Which of 11 crystals that contain oxygen has a volume per atom of 11.61 Å³, within 0.20 Å³? The volume per atom is calculated with r2SCAN in VASP 6.6.1, one candidate at a time.

The mean atomic mass of every candidate is already known and is listed below.

| candidate | structure | mean atomic mass (u) |
|---|---|---|
| Sr3WO6 | R-3 | 54 |
| NaLiTa2O6 | P4/mmm | 49 |
| YGaO3 | P6_3/mmc | 41 |
| Ti3SiO8 | Immm | 25 |
| ScTi2AuO6 | I-42m | 43 |
| LaScO3 | cubic perovskite | 46 |
| BaSrO4 | P4/mmm | 48 |
| NbO2 | fluorite | 42 |
| GeSiO3 | cubic perovskite | 30 |
| Be3CoO4 | I-42m | 19 |
| SrHfFe2O6 | R32 | 47 |

For crystals that contain oxygen, earlier results show that mean atomic mass and volume per atom mostly rise together: a higher mean atomic mass usually means a larger volume per atom. The choice follows from this.

1. The search starts with NaLiTa2O6, which gives 12.25 Å³.
2. The value exceeds the target, which points to a crystal with a lower mean atomic mass. SrHfFe2O6 has 47 u, and its calculation gives 11.51 Å³.

This crystal meets the target of 11.61 Å³ within the tolerance, so it is the one we wanted.